Adjusting biaxial strain in the (10-10) plane to reach a specified density in Ge (P6_3/mmc)

At which biaxial strain in the (10-10) plane does the density of Ge (P6_3/mmc) reach 5.296 g/cm³, within 0.010 g/cm³? Calculations with Tersoff in LAMMPS are used to find it. The available settings are 0, +0.75, +1.5 and +2.25 %, and runs at any other setting are not possible.

Run 1, at 0 %: 5.330 g/cm³. Because stretching a crystal usually lowers its density, a value that is too high calls for a move toward +0.75 %. That run gives 5.269 g/cm³. 0 % and +0.75 % are adjacent and their results straddle 5.296 g/cm³. Neither is close enough. +0.75 % gives the smaller deviation, with 5.269 g/cm³. On a straight line, 5.296 g/cm³ would be reached at about +0.42 %.